For a set of 12 crystals of space group P3m1, the task is to find one with an elastic constant C12 of 176 GPa, within 8 GPa. Candidates are calculated one by one with MACE-MPA-0 in MACE 0.3.16.

Earlier calculations provide the volume per atom of each candidate, as listed below.

| candidate | volume per atom (Å³) |
|---|---|
| Ga3SbP2 | 23.62 |
| MgPbS2 | 29.09 |
| Ta3Nb3V2N8 | 10.45 |
| HfVN2 | 10.26 |
| Zn3HgTe2SeS | 27.47 |
| TiSnSe | 21.61 |
| Zn7HgS8 | 21.05 |
| HfRuN | 13.27 |
| VGaGeC | 15.42 |
| CoCuAgIr | 14.09 |
| B3SbAsP | 14.66 |
| Ta3Nb5N8 | 10.91 |

Earlier results for crystals of space group P3m1 show that those with a larger volume per atom mostly have a lower elastic constant C12. This was used to guide the choice of the next candidate.

Ta3Nb5N8 is calculated first, with a result of 279 GPa. Because this is too high, we move to a larger volume per atom and calculate TiSnSe, whose volume per atom is 21.61 Å³. This gives 27 GPa. The last two results give a linear estimate of about 15.28 Å³ for the volume per atom. Among the candidates left, VGaGeC is closest with 15.42 Å³, and its result is 79 GPa. The result is below the target, so we choose a crystal with a smaller volume per atom, namely HfRuN (13.27 Å³). It gives 96 GPa. To reach the target of 176 GPa, the search rule and the values obtained so far call for a volume per atom in the range 10.91 Å³ to 13.27 Å³. The untried candidates all lie outside this range, and for this reason no further runs were made. The best result remains that of HfRuN, 96 GPa.